**Search over pressure for the mean nearest-neighbour distance of Ta3AlCo8 (C2/m)**

Calculations with PBE in VASP were used to find the pressure at which the mean nearest-neighbour distance of Ta3AlCo8 (C2/m) came to 2.481 Å, to within 0.001 Å. Runs were available for 0, 1.5, 3 and 4.5 GPa, and only for these.

The first run, at 3 GPa, gave 2.471 Å. 1.5 GPa was run next and gave 2.476 Å. It lay on the side indicated by physics, since pressure usually brings the atoms closer together and the value so far had been too low. From the last two runs, a linear estimate placed the target near 0.0 GPa. Since 0 GPa was the closest available setting, it was used, giving 2.481 Å. With this the target of 2.481 Å was met within the tolerance, and the search stopped.